# Finding the biaxial strain in the (0001) plane at which Si3Sn (P3m1) reaches a target volume per atom

To find the biaxial strain in the (0001) plane that gives Si3Sn (P3m1) a volume per atom of 23.6 Å³ (within 0.1 Å³), I ran a series of GFN1-xTB calculations in tblite. Runs can be set up at -2.4, -1.6, -0.8 and 0 %, but not at any setting other than these.

The first run, at 0 %, gives 24.1 Å³.

The value so far is too high. Since stretching a crystal usually gives it more volume, the next setting to try is -0.8 %, which gives 23.9 Å³.

The change was in the right direction, only too small. Continuing to -1.6 % gives 23.6 Å³.

That is within tolerance of the target, so the search stops here.